**Adjusting the strain along [0001] under uniaxial stress to set the volume per atom of Y3Sc3InN7 (R3m)**

The aim was to find the strain along [0001] under uniaxial stress that brings the volume per atom of Y3Sc3InN7 (R3m) to 13.367 Å³, within a tolerance of 0.020 Å³, on the basis of PBE calculations carried out in VASP 6.6.1. Runs can be carried out only at -1.5, 0, +1.5 and +3 %, with no intermediate settings.

A first calculation at -1.5 % gives a value of 12.984 Å³.

So far the value is too low. It is known that stretching a crystal usually gives it more volume, and the search therefore continues with 0 %, for which we obtain 13.102 Å³.

According to a linear estimate from the last two runs, the target is reached at about +3.4 %. At +3 %, the closest available setting, we find 13.356 Å³.

This value is within the tolerance, so the search ends after three runs.

For completeness, every run discussed in this section is collected in the following table in chronological order.

```
strain (%)  volume per atom (Å³)
-1.5                      12.984
0                         13.102
3                         13.356
```